I wanted to find the share of K replaced by Na at which KH (rock salt) has a shear modulus of 13.8 GPa (tolerance 0.5 GPa), so I ran VASP with PBEsol at several settings. The settings available to me are 0, 25, 50, 75 and 100 %, and nothing in between.

I started at 25 % and got 12.4 GPa.

The result fell short of the target. I needed a second point to find the direction, so I tried 50 %. That gave 13.8 GPa. This is close enough to 13.8 GPa, and the search ended with that run.